This entry determines the pressure at which Al2Cu (I4/mmm) attains a lattice parameter a of 2.71 Å, within a tolerance of 0.01 Å. The calculations use PBEsol and were run in Quantum ESPRESSO 7.5. The available settings are restricted to 0, 3, 6, 9 and 12 GPa, and no intermediate values can be computed.

A first calculation at 12 GPa yields 2.68 Å. The value obtained so far is too low. Since pressure usually shortens the lattice parameters, the next run is made at 6 GPa, which gives 2.71 Å. This result agrees with the target of 2.71 Å within the tolerance, and the search ends after two runs.